### Progress on adjusting strain along [111] under uniaxial stress to bring the uniaxial stress of SiO2 (Fd-3m) to a target value

Using PBEsol in VASP, we search for the strain along [111] under uniaxial stress that brings the uniaxial stress of SiO2 (Fd-3m) to -5.1 GPa, accepting any result within 0.5 GPa. The calculations can be done at -2.4, -1.2, +1.2 and +2.4 % and at no other settings.

The first run, at +2.4 %, gives 4.9 GPa. Our current value was too high. Physics helps here: more stretching needs more tensile stress. That fixes the side of the next setting, +1.2 %, and the run there gave 2.5 GPa. Drawing a straight line through the last two results puts the target at roughly -2.6 %. The next run was therefore at -2.4 %, the nearest available setting, and gives -4.9 GPa. That result falls inside the tolerance, and the search ends after three runs.